The volume per atom of AgW3 (Cmmm) and the pressure needed to hit the target

To see where the volume per atom of AgW3 (Cmmm) comes to 15.68 Å³ within 0.02 Å³, I varied the pressure and calculated each case with PBEsol in GPAW 26.7.0. I can't choose the setting freely. The runs can be done at 0, 1.5, 3 and 4.5 GPa and at no other values.

The first calculation was at 0 GPa. It came out at 15.90 Å³. The last result was too high, and since pressure lowers the volume per atom, 1.5 GPa was the sensible next setting. That run gave 15.80 Å³. From a linear estimate based on the last two results, the target should lie near 3.3 GPa. I ran the closest available setting, 3 GPa, and got 15.71 Å³. I was heading the right way but hadn't reached the target, so I tried 4.5 GPa next. The result was 15.62 Å³. I could not find a setting within the tolerance. The target, 15.68 Å³, lies between what I got for 3 GPa and for 4.5 GPa, which are next to each other in the list. 3 GPa is closer, with 15.71 Å³, and linear interpolation suggests the target would be reached near 3.5 GPa.